Calculations at the PBEsol level in Quantum ESPRESSO are used here to find at which share of Ga replaced by Sc the band gap of GaInCu2O4 (P-3m1) equals 0.667 eV, within 0.010 eV. The available settings are 0, 33.3, 66.7 and 100 %, and runs at settings in between are not possible.

A first run at 100 % comes out at 0.709 eV.

Starting from an end setting gave a result that is too high. The search therefore proceeds in the one direction left open, to 66.7 %, where the result is 0.666 eV.

With this result inside the tolerance, no further runs are needed.

Between the runs, an interpolation puts exactly 0.667 eV at about 67.5 %.